The task was to determine the pressure that brings the minimum direct gap of BaZnF4 (R-3m) to 6.9 eV within 0.1 eV. I used HSE06@PBE in GPAW 26.7.0 for this. For the structures themselves, I relied on an earlier relaxation with PBEsol. The calculations can only be carried out at 0, 5, 10 and 15 GPa, so the answer is limited to these settings.

I began at 0 GPa, which gave 6.5 eV. 10 GPa was tried next, because the first run, made at the end of the range of settings, gave a value that was too low and left candidates on one side only. It gave 7.2 eV.

A linear estimate based on the last two runs gives about 5.7 GPa, so I took the nearest available setting, 5 GPa. It gave 6.9 eV. As this is within the tolerance, no further runs were needed. The search took three runs in total.

For completeness, the table below gives every run, in the order in which it was carried out.

| pressure (GPa) | minimum direct gap (eV) |
|---|---|
| 0 | 6.5 |
| 10 | 7.2 |
| 5 | 6.9 |